This search covers 11 crystals of space group P312. The target is a lattice parameter a of 5.644 Å, with a tolerance of 0.040 Å, and I calculate the candidates singly with MACE-MPA-0 in MACE.

For every candidate I already have the mean atomic mass, given in this table.

```
candidate    mean atomic mass (u)
InAg5AsO6                   63.47
BaBiAsO6                    57.47
LuTiSeO6                    44.20
InAg5SbO6                   67.07
LaTiTaO6                    51.52
SrNbAsO6                    39.05
InAg5PO6                    60.09
InAg5BiO6                   73.78
Ag2SnBiAsS6                 73.70
Hf6CO                      137.37
ScTiSO6                     24.54
```

I used a trend from earlier results for crystals of space group P312. Those with a higher mean atomic mass mostly also have a larger lattice parameter a.

1. I started with InAg5PO6. Its lattice parameter a comes out as 5.531 Å.
2. The value is below the target. I therefore chose InAg5SbO6, with its higher mean atomic mass of 67.07 u, and got 5.780 Å.
3. A straight line through the last two results puts the target at a mean atomic mass of about 63.26 u. Of the remaining candidates, InAg5AsO6 comes nearest (63.47 u), and it gives 5.662 Å.

This is the crystal I was looking for, so the search ends after three runs.